Using VASP 6.6.1 and r2SCAN, we sought the pressure at which the density of V (bcc) comes to 6.42 g/cm³, with a tolerance of 0.01 g/cm³. The calculations are limited to 0, 1.5, 3 and 6 GPa.

The first run, at 3 GPa, gives 6.46 g/cm³. So far the result is too high, and pressure raises the density. The search therefore moves to 0 GPa, with 6.37 g/cm³. A straight line through the last two runs reaches the target near 1.7 GPa. The nearest available setting, 1.5 GPa, gives 6.42 g/cm³. The target, 6.42 g/cm³, is met within tolerance, and the search ends.

The full sequence of runs is given below.

| pressure (GPa) | density (g/cm³) |
|---|---|
| 3 | 6.46 |
| 0 | 6.37 |
| 1.5 | 6.42 |